Which of 13 crystals of space group Amm2 has a mean nearest-neighbour distance of 2.32 Å, within 0.03 Å? The mean nearest-neighbour distance is calculated with PET-OMAD-S+D3(BJ) in UPET, one candidate at a time.

For guidance, the known mean atomic mass of each candidate appears in the following table.

| candidate | mean atomic mass (u) |
|---|---|
| BaTi2PbO6 | 54 |
| Ga4As3P | 67 |
| Li8SnPbO8 | 28 |
| ZnBe3O4 | 20 |
| Li8SiSnO8 | 18 |
| Zn2Cu4SiGeSe8 | 70 |
| ZrHf2SiO8 | 50 |
| In4As3P | 89 |
| Al4As3P | 45 |
| KLaTi2O6 | 37 |
| InB7N8 | 19 |
| Sc2Al3GaN6 | 27 |
| Li8ZrSnO8 | 22 |

The choice is guided by earlier results for crystals of space group Amm2: where the mean atomic mass is higher, the mean nearest-neighbour distance is mostly larger too.

With ZrHf2SiO8 as the starting point, the result is 1.90 Å. Below target, so the search moves to a higher mean atomic mass: In4As3P at 89 u gives 2.57 Å. Linear estimate: a mean atomic mass near 74 u. The closest remaining candidate is Zn2Cu4SiGeSe8 at 70 u, which yields 2.34 Å. The search ends here, after three runs: this crystal meets the target, 2.32 Å.